**ZrZnAgC2 (I-4m2): locating a target mean nearest-neighbour distance as a function of pressure**

For ZrZnAgC2 (I-4m2), the pressure yielding a mean nearest-neighbour distance of 2.066 Å to within 0.003 Å is sought. MACE-MPA-0 calculations with MACE are used for this purpose. The search was confined to the discrete settings 0, 1.5, 3 and 6 GPa.

The search is started at 0 GPa, where 2.131 Å is obtained. The current value was too high. Given that pressure usually brings the atoms closer together, a run at 1.5 GPa was carried out, and 2.110 Å was found. A linear estimate from the last two runs places the target near 4.6 GPa, so the closest available setting, 6 GPa, is used next and yields 2.065 Å. This result is within the tolerance, so the search was concluded.